This section searches 13 crystals of three elements for an effective hole mass of 2.1 mₑ, with a tolerance of 0.1 mₑ. The effective hole mass of each candidate is computed in turn with CP2K at the PBEsol level.

Values of the band gap from earlier calculations are available for the candidates and are summarised below.

| candidate | band gap (eV) |
|---|---|
| Zr2Pb3O7 (I4/mmm) | 1.96 |
| SnSiO4 (C222_1) | 2.71 |
| Cs2BrCl (P4/mmm) | 4.52 |
| LiSbS2 (R3m) | 0.80 |
| Cs2PdC2 (P-3m1) | 1.56 |
| In3IBr2 (P-6m2) | 0.72 |
| GaAlP2 (P-4m2) | 1.49 |
| ScNbO4 (I4_1/a) | 3.27 |
| Ba3SeO2 (P-3m1) | 1.27 |
| Mg4AsI5 (P-62m) | 0.82 |
| MgMoO4 (I4_1/amd) | 3.72 |
| AlBi3O6 (R3) | 2.10 |
| AlIn3P4 (P-43m) | 1.09 |

Earlier results for crystals of three elements show that those with a larger band gap mostly have a larger effective hole mass. This was used to guide the choice. The first calculation is for Zr2Pb3O7 and gives 0.5 mₑ. The result is too low, so a crystal with a larger band gap is chosen next: MgMoO4, with 3.72 eV. It gives 4.3 mₑ. A straight line through the last two results puts the target at a band gap of about 2.70 eV. Of the crystals left, SnSiO4 comes nearest, at 2.71 eV, and gives 3.2 mₑ. Since the value is too high, the next candidate should have a smaller band gap. AlBi3O6 (2.10 eV) is chosen and gives 1.6 mₑ. Based on the results and the rule used to guide the search, the crystal sought should have a band gap between 2.10 eV and 2.71 eV. None of the remaining candidates falls within these limits, so the search was stopped. The nearest value came from AlBi3O6 (1.6 mₑ).